For 8 crystals of space group I4/mmm that contain oxygen, the aim is to find one with an elastic constant C13 of 36.4 GPa (tolerance 2.0 GPa). The elastic constant C13 was obtained one candidate at a time, using MACE-MPA-0 in MACE.

Earlier calculations provide formation energy for all candidates, as summarised below.

```
candidate    formation energy (eV/atom)
Zr2Hf3O10                       -3.5753
Sr2Mg3As2O2                     -1.7284
Sr3Al2O6                        -3.0385
Y4Sb2O                          -1.4902
Al2TeO2                         -1.8637
Ca3Ru2O7                        -2.0475
Sr4As2O                         -1.6504
Cd5Se4O                         -0.5487
```

Previous results on crystals of space group I4/mmm that contain oxygen were used as a guide. For these, a higher formation energy has mostly been accompanied by a lower elastic constant C13.

The search begins with Y4Sb2O. Its elastic constant C13 comes out as 48.7 GPa.

The value is too high. A candidate with a higher formation energy, Cd5Se4O at -0.5487 eV/atom, was calculated next and yields 36.0 GPa.

This is therefore the crystal that was being looked for, with the target of 36.4 GPa met within tolerance.